# Searching films that contain titanium for a target electron affinity

The aim is to find, among 8 films that contain titanium, one with an electron affinity of 3.62 eV (tolerance 0.07 eV). Each candidate is calculated in turn with HSE06 in the unnamed plane-wave code. Relaxation of the structures was done earlier with PBE. The table lists the band gap of each candidate, taken from earlier calculations.

```
candidate        crystal structure                    film  band gap (eV)
Mg2TiSnO6(0001)                  –  9 Å, Sn at the surface          3.591
SrTiO3(100)                 I4/mcm                   5.6 Å          4.661
Mg2TiGeO6(0001)                  –  9 Å, Ge at the surface          5.080
SrZrTiPbO6(100)                I-4                  11.4 Å          3.869
Mg2TiSiO6(0001)                  –  9 Å, Si at the surface          5.072
TiZnO3(010)                 Pna2_1                   7.6 Å          4.536
TiO2(010)                     Pbca                   4.6 Å          5.006
MgTiO3(0001)                     –  9 Å, Ti at the surface          3.625
```

Among films that contain titanium, a larger band gap has mostly gone with a larger electron affinity in earlier results. The choice follows this.

We start with SrZrTiPbO6(100), which gives 2.74 eV. Below the target, hence TiZnO3(010) next, whose band gap of 4.536 eV is larger. Result: 3.59 eV. The target, 3.62 eV, is met within tolerance, so the search ends with this crystal after two runs.